Here the strain along [100] under uniaxial stress is varied until the calculated mean nearest-neighbour distance of Sr2PbO4 (Pbam) lies within 0.001 Å of 2.281 Å. All runs use PBEsol in VASP 6.6.1. The available settings are -1.5, -0.75, 0, +0.75 and +1.5 %, and runs at any other setting are not possible.

A first calculation at 0 % yields 2.285 Å. It is known that stretching a crystal usually moves its atoms apart. With the value so far too high, the workflow continues on the side this indicates and calculates −0.75 %, which yields 2.281 Å. This meets the target within the allowed tolerance, and the search ends with two runs in total.